### Identification of a crystal with a specified formation energy among crystals of space group Pmm2 that contain carbon

One of 10 crystals of space group Pmm2 that contain carbon with a formation energy of 0.802 eV/atom, within a tolerance of 0.050 eV/atom, is sought. The candidates are calculated in turn with r2SCAN, using GPAW. The table below lists the volume per atom of the candidates, as obtained in earlier calculations.

\begin{tabular}{lr}
\hline
candidate & volume per atom (Å³) \\
\hline
TaWC2 & 10.93 \\
NbWC2 & 10.96 \\
ZrWC2 & 11.84 \\
TaSiC2 & 11.58 \\
GeSiC2 & 11.66 \\
TiWC2 & 10.62 \\
SiSnPbC & 22.60 \\
Ta2NbVC4 & 10.70 \\
HfTa2MoC4 & 11.25 \\
VWC2 & 9.88 \\
\hline
\end{tabular}

The choice is guided by a trend seen in earlier results for crystals of space group Pmm2 that contain carbon: among them, a larger volume per atom mostly goes with a higher formation energy. The calculation is first performed for TiWC2, yielding a formation energy of -0.174 eV/atom. The value is too low. The next candidate is therefore SiSnPbC, whose volume per atom is larger, at 22.60 Å³, and for which 0.836 eV/atom is obtained. With this, the crystal that was sought has been found.